## On the pressure required for a given lattice parameter b of Si5Sn2C (Cmm2)

This problem asks for the pressure that brings the lattice parameter b of Si5Sn2C (Cmm2) to 7.6248 Å, within 0.0050 Å. Each run is an LDA calculation in VASP. Calculations can be carried out only at the following settings: 0, 1, 2, 3 and 4 GPa.

Starting at 3 GPa, the calculation gives 7.6491 Å.

The current value is too high. It is known that pressure usually shortens the lattice parameters, so the search continues with 4 GPa, which yields 7.6220 Å.

The target is thus met within the tolerance, and the search concludes after two runs.